The task is to find, among 11 crystals of four elements, one whose effective hole mass is 0.5 mₑ to within 0.1 mₑ. Each candidate is calculated in turn with r2SCAN+rVV10 in VASP. Before these calculations, the structures were relaxed with a different method, r2SCAN. We start from known values. The band gap of each candidate has been calculated before, and the table shows the results.

<table>
<tr><th>candidate</th><th>band gap (eV)</th></tr>
<tr><td>LaAl2BiO6 (P4/nbm)</td><td>3.38</td></tr>
<tr><td>Al2B4PN5 (C222)</td><td>2.48</td></tr>
<tr><td>Na2CaSiO4 (I-42m)</td><td>4.49</td></tr>
<tr><td>Hf2GeSnO8 (P2)</td><td>3.69</td></tr>
<tr><td>CaY4CdSe8 (F-43m)</td><td>1.73</td></tr>
<tr><td>La2LuAlO6 (C2/m)</td><td>4.22</td></tr>
<tr><td>LaAl2BiO6 (P4_2/mcm)</td><td>3.34</td></tr>
<tr><td>AlGa3P3N (Pmm2)</td><td>0.97</td></tr>
<tr><td>YAl2In2N5 (I-4m2)</td><td>1.27</td></tr>
<tr><td>MgZn7Se2S6 (P3m1)</td><td>2.12</td></tr>
<tr><td>SiGe2SnO8 (Pmmm)</td><td>2.55</td></tr>
</table>

Earlier calculations on crystals of four elements show that the effective hole mass mostly increases with the band gap. This rule, which we apply only to crystals of four elements, guides the choice.

Starting with Al2B4PN5, we find an effective hole mass of 0.7 mₑ. We are above the target, so we move to MgZn7Se2S6, with a smaller band gap of 2.12 eV. Its result is 0.4 mₑ. We have found the crystal we were looking for, which ends the search.